Selecting from crystals of space group R3m by minimum direct gap

Among 12 crystals of space group R3m, which one has a minimum direct gap of 0.51 eV (within 0.08 eV)? We compute candidates singly with PW91 in SIESTA 5.4.2. All structures were relaxed with PBEsol before these calculations. We start from the known mean atomic mass of all candidates:

<table>
<tr><th>candidate</th><th>mean atomic mass (u)</th></tr>
<tr><td>Y2Sc2InN5</td><td>45.26</td></tr>
<tr><td>SiGe4SnN8</td><td>39.24</td></tr>
<tr><td>Y2Sc2GaN5</td><td>40.75</td></tr>
<tr><td>K4ZnAsP</td><td>46.81</td></tr>
<tr><td>BaSrTi2O6</td><td>41.67</td></tr>
<tr><td>Sn4SeS7</td><td>64.85</td></tr>
<tr><td>PtSn3SeS7</td><td>71.22</td></tr>
<tr><td>Si4SnC5</td><td>29.11</td></tr>
<tr><td>RbLiTaNbO6</td><td>46.23</td></tr>
<tr><td>Sc2AlGaN4</td><td>30.33</td></tr>
<tr><td>Pb5Te2Se2S</td><td>148.12</td></tr>
<tr><td>ScZnAlO4</td><td>28.76</td></tr>
</table>

For crystals of space group R3m, earlier results link a higher mean atomic mass mostly to a smaller minimum direct gap. We pick candidates with this in mind.

First we compute K4ZnAsP and find a minimum direct gap of 1.06 eV.

We need a higher mean atomic mass and take Sn4SeS7, with 64.85 u. It returns 0.92 eV.

Too high, so we turn to a higher mean atomic mass and pick PtSn3SeS7 (71.22 u). The result is 0.79 eV.

That is too high, so we take a crystal with a higher mean atomic mass: Pb5Te2Se2S, with 148.12 u. It gives 0.55 eV.

With this the target 0.51 eV is reached, and this crystal is our answer. The search uses four runs.